### Finding a crystal with a target electron affinity among sheets that contain tin

Candidate by candidate, PBEsol calculations in VASP 6.6.1 test 14 sheets that contain tin for an electron affinity within 0.10 eV of 4.63 eV.

From earlier calculations, the band gap of each candidate is known. The values are as follows.

```
candidate    band gap (eV)
HfSnO3                3.44
Hf4SnSe10             0.24
SnPHSe3               1.41
Hf2SnSe3S3            0.43
ZrHf4SnS12            0.70
Hf3SnSe2S6            0.00
ZrHfSnSeS5            0.74
Hf2Sn2Se5S3           0.79
Na2SnH6S6             2.70
GeSn2S6               1.23
Pt3SnS8               1.29
HfSn3Se3S5            0.36
GeSnPb6I16            2.03
CdSnAs2S6             1.11
```

The search draws on a trend in earlier results for sheets that contain tin. Those with a larger band gap mostly show a smaller electron affinity.

The first candidate is GeSnPb6I16, and its electron affinity comes out at 3.89 eV. To raise the value, we try SnPHSe3, with a band gap of 1.41 eV, which is smaller. It returns 3.90 eV. Too low. We turn to Hf2Sn2Se5S3, whose band gap is smaller at 0.79 eV, and obtain 5.16 eV. A linear estimate places the target at a band gap of about 1.05 eV. The candidate nearest to that is CdSnAs2S6, at 1.11 eV, and it gives 4.61 eV. This is the crystal the search is after, found after four runs.